# Finding the right share of Na replaced by Li for a target formation energy of Na4B2O5 (C2/c)

For Na4B2O5 (C2/c), which share of Na replaced by Li brings the formation energy to -2.0813 eV/atom, give or take 0.0050 eV/atom? We find out by running PBE in Quantum ESPRESSO. Calculations can be done at 0, 12.5, 50, 87.5 and 100 % and at no other settings.

The first run, at 50 %, gives -2.1714 eV/atom. That is too low, and one run cannot tell us which way to go, so we try 87.5 % next. It gives -2.2511 eV/atom.

From a linear estimate, the target should lie near 8 %. The closest setting available is 12.5 %, giving -2.0966 eV/atom. Drawing a straight line through the last two results, we expect the target at about 5 %. At 0 %, the nearest setting we can use, the result is -2.0833 eV/atom. That meets the target, so we stop after four runs.